We set out to find which biaxial strain in its plane gives Mo2Se3S (single layer) a minimum direct gap of 1.600 eV, within 0.010 eV, by calculating with PBE in FLEUR. Each structure had first been relaxed with r2SCAN, a separate method from that used for the calculations themselves. The calculations can only be run at a fixed set of settings, however: -1.5, -0.75, 0, +0.75 and +1.5 %.

A first calculation at 0 % comes out at 1.476 eV. This is below the target, but one run alone cannot say in which direction to move. A second run at -0.75 % gives 1.547 eV.

A straight line through the last two runs reaches the target at about -1.31 %. The nearest available setting is -1.5 %, which gives 1.601 eV. That is within the tolerance, so the search stops here.